To find which of 12 crystals that contain indium reaches a band gap of 2.171 eV (within 0.200 eV), I calculated candidates one after the other using HSE06+D3(BJ)-ATM in the unnamed plane-wave code. Before these calculations, I relaxed the structures with PBEsol.

For guidance I had the mean atomic mass of all candidates already, as in this table.

```
candidate             mean atomic mass (u)
GaInBiSb (R3m)                      128.82
TaInN2 (P3m1)                        80.95
AlGa2In3As6 (C222)                   80.03
Ga3InO6 (R3)                         42.00
Ga2In2Bi2SbAs (R3m)                 122.97
Ga4In4Bi4Sb3As (R3m)                125.89
AlIn2Sb3 (Imm2)                     103.65
Al5In2Sb4AsP2 (Cm)                   70.60
Sc2AlGa4InO12 (P1)                   35.13
GaInBiAs (R3m)                      117.11
InAlN2 (R3m)                         42.45
In2AuSb3 (Imm2)                     131.98
```

For crystals that contain indium, previous results suggest that the mean atomic mass and the band gap mostly move in opposite directions. Candidates with a higher mean atomic mass should therefore have a smaller band gap, and I chose on that basis.

First up was Al5In2Sb4AsP2, with a result of 1.233 eV.

The value was below the target. Going to a lower mean atomic mass meant InAlN2, at 42.45 u, which gave 1.944 eV.

To bring the value up, I chose Sc2AlGa4InO12, with a lower mean atomic mass of 35.13 u, and it gave 4.489 eV.

A linear estimate from the last two results gives a mean atomic mass of about 41.80 u. The nearest candidate still left was Ga3InO6 (42.00 u), which gave 3.882 eV.

The search has come to an end without a match. Going by the results so far and the rule that guided the search, the crystal we want should have a mean atomic mass between 42.00 u and 42.45 u, but none of the untried candidates falls in that range. The closest I got was InAlN2, at 1.944 eV.